At which biaxial strain in the (001) plane would the strain normal to the plane of RuSi (CsCl type) come to 1.29 %, within 0.10 %? We answered this with PBEsol runs in GPAW. The available runs covered -2, -1, +1 and +2 % and no other settings.

The first run, at +2 %, gave -1.03 %. Because a crystal that is stretched in a plane usually gets thinner across it, and the value so far was too low, we moved to +1 %. It gave -0.55 %. A straight line through the last two runs reached the target at about -2.8 %. The nearest available setting was -2 %, which gave 1.27 %. This was within the tolerance, and the search ended after three runs.